To find which of 14 crystals of four elements reaches a shear modulus of 38.70 GPa within 6.00 GPa, the candidates are calculated one by one with PBEsol in VASP 6.6.1. Listed in the following table is the mean nearest-neighbour distance of each candidate, as obtained in earlier calculations.

```
candidate           mean nearest-neighbour distance (Å)
K4AgAuSb2 (C2/m)                                 3.0978
CaAg2GeO4 (I-42m)                                1.9644
AlGa5As2N4 (P3m1)                                2.0205
ScAl2InN4 (P4/mmm)                               2.1438
CsRb3I2Br2 (I4mm)                                3.6493
Na2Mg2SbP (P4mm)                                 2.8047
Li4YTaO6 (C2)                                    2.0436
Zn3Be2Se4S (I-4m2)                               2.3126
BaCaLi2H6 (Fm-3m)                                2.0446
Na2SnAs2S6 (P-3)                                 2.4315
HfTi2VN4 (Pmm2)                                  2.1072
Nb2WCN2 (P-6m2)                                  2.1826
LiAgPtSn (F-43m)                                 2.7683
KSr2AsCl2 (P-6m2)                                3.1005
```

The choice of the next candidate draws on earlier results for crystals of four elements: there, a larger mean nearest-neighbour distance mostly accompanies a lower shear modulus. Starting with KSr2AsCl2, the calculation gives 13.23 GPa. Next comes LiAgPtSn, chosen for its smaller mean nearest-neighbour distance of 2.7683 Å because the last result was too low, and it yields 19.71 GPa. The result is too low, so the next candidate should have a smaller mean nearest-neighbour distance: Zn3Be2Se4S, at 2.3126 Å, which gives 36.39 GPa. This crystal is therefore the one that was sought.